Aim of this series: pick out, from 10 crystals that contain aluminium, a crystal with a longitudinal speed of sound of 5.22 km/s within 0.10 km/s, calculating one candidate at a time with PET-OMat-S in UPET 0.3.1.

Values of mean nearest-neighbour distance from earlier calculations, one per candidate:

| candidate | structure | mean nearest-neighbour distance (Å) |
|---|---|---|
| Al5In2N7 | I-4m2 | 1.95 |
| MgMn6Al2GaAs3 | P-6m2 | 2.56 |
| Li2MnAlO4 | Pmn2_1 | 1.83 |
| Y3Al3In2N8 | Pm | 2.02 |
| Al2S3 | R-3c | 2.40 |
| Al3NiPtRh | P4mm | 2.57 |
| Eu2AlPd2 | Fdd2 | 2.79 |
| Al4Sb2AsP | Fmm2 | 2.49 |
| Al4CoNiPt2 | P4/mmm | 2.60 |
| MnAlNiIr | Pmmm | 2.58 |

Among crystals that contain aluminium, a larger mean nearest-neighbour distance had mostly gone with a lower longitudinal speed of sound in earlier results. The search was steered by this.

The search began with Li2MnAlO4. Result: 6.68 km/s. Since the value was too high, the next candidate needed a larger mean nearest-neighbour distance. Al2S3, at 2.40 Å, was run and gave 7.60 km/s. Against the rule of thumb, the value for Al2S3 moved further from the target. So the mean nearest-neighbour distance was not the only factor, and the search continued. To bring the value down toward the target, a larger mean nearest-neighbour distance was tried: Eu2AlPd2, at 2.79 Å, which gave 3.40 km/s. A linear estimate gave a mean nearest-neighbour distance of about 2.62 Å for the target. Among the remaining crystals, Al4CoNiPt2 (2.60 Å) came nearest. It gave 5.17 km/s. Its result lay within the tolerance, so this was the crystal looked for. The search ended after four runs.